### Searching films that contain selenium for a wanted surface energy

This search goes through 15 films that contain selenium to find a surface energy of 0.290 J/m², within 0.009 J/m². We calculate the surface energy with CHGNet 0.3.0 in the chgnet package for one crystal at a time.

The table below lists the mean nearest-neighbour distance of every candidate, taken from earlier calculations.

```
candidate          crystal structure    film  mean nearest-neighbour distance (Å)
GeSe2(110)                      Pa-3   7.2 Å                                 2.47
MgCd5SeS5(10-10)                P31m   6.2 Å                                 2.50
ZnCd3Se2S2(010)                   Cm   4.2 Å                                 2.42
GaCuSe2(110)                   I-42d   6.0 Å                                 2.39
ZnHgTeSe(11-20)                  R3m   8.8 Å                                 2.57
MgZn2Te2Se(010)                 Imm2   8.6 Å                                 2.56
PdSe2(010)                      Pa-3   6.4 Å                                 2.47
Zn4CdSe5(100)                  I-4m2   4.0 Å                                 2.42
Zn3SeS2(010)                    Imm2  11.6 Å                                 2.34
Mg6Te2SeS3(10-10)               P31m  12.8 Å                                 2.50
Zn2SeS(11-20)                    R3m   7.8 Å                                 2.34
Al2Se3(010)                       Cc  10.0 Å                                 2.40
MgZnSe2(10-10)                P6_3mc   3.6 Å                                 2.43
TlCuSe2(110)                   I-42d   8.3 Å                                 2.45
InCuSe2(110)                   I-42d   6.2 Å                                 2.43
```

Earlier results for films that contain selenium guide the search. In these crystals, the surface energy is mostly lower when the mean nearest-neighbour distance is larger.

For Zn4CdSe5(100), the first candidate, the calculated surface energy is 0.180 J/m². The result lies below the target. We therefore turn to Zn2SeS(11-20), whose mean nearest-neighbour distance of 2.34 Å is smaller, and obtain 0.291 J/m². With this result, the search has found the crystal it needs.